**Screening films that contain oxygen for a given electron affinity**

To find which of 13 films that contain oxygen has an electron affinity of 5.512 eV within 0.200 eV, we run TASK calculations in VASP, one candidate at a time. The crystal structures had been relaxed beforehand with HSE06. Each candidate's band gap has been calculated before, and the values are gathered here.

<table>
<tr><th>candidate</th><th>crystal structure</th><th>film</th><th>band gap (eV)</th></tr>
<tr><td>TiO2(101)</td><td>I4_1/amd</td><td>14.0 Å</td><td>3.32</td></tr>
<tr><td>GaSiO3(11-20)</td><td>P-31m</td><td>7.0 Å</td><td>4.88</td></tr>
<tr><td>HfO2(101)</td><td>P4_2/nmc</td><td>14.6 Å</td><td>5.56</td></tr>
<tr><td>GaHO2(010)</td><td>Pnma</td><td>7.4 Å</td><td>4.40</td></tr>
<tr><td>ZnMoO4(001)</td><td>P2/c</td><td>4.9 Å</td><td>4.25</td></tr>
<tr><td>ScVO4(001)</td><td>I4_1/a</td><td>13.2 Å</td><td>3.24</td></tr>
<tr><td>SnO2(101)</td><td>rutile</td><td>10.7 Å</td><td>1.99</td></tr>
<tr><td>In2O3(11-20)</td><td>R-3c</td><td>11.0 Å</td><td>1.87</td></tr>
<tr><td>ScTaO4(110)</td><td>P2/c</td><td>11.0 Å</td><td>4.45</td></tr>
<tr><td>Sr2SnO4(110)</td><td>Cmce</td><td>13.0 Å</td><td>4.06</td></tr>
<tr><td>MoO2(311)</td><td>fluorite</td><td>8.9 Å</td><td>0.79</td></tr>
<tr><td>SrGeTeO6(11-20)</td><td>P312</td><td>10.2 Å</td><td>3.20</td></tr>
<tr><td>MgNiO3(0001)</td><td>R-3</td><td>9.0 Å</td><td>1.68</td></tr>
</table>

Earlier work on films that contain oxygen suggests a helpful rule for them: where the band gap is larger, the electron affinity is mostly smaller. This guides the choice.

1. The search opens with GaSiO3(11-20), and its electron affinity is 2.741 eV.
2. That is too low, so we turn to a crystal with a smaller band gap: SnO2(101), whose band gap is 1.99 eV. It gives 5.388 eV.

That settles it: this is the crystal the search set out to find.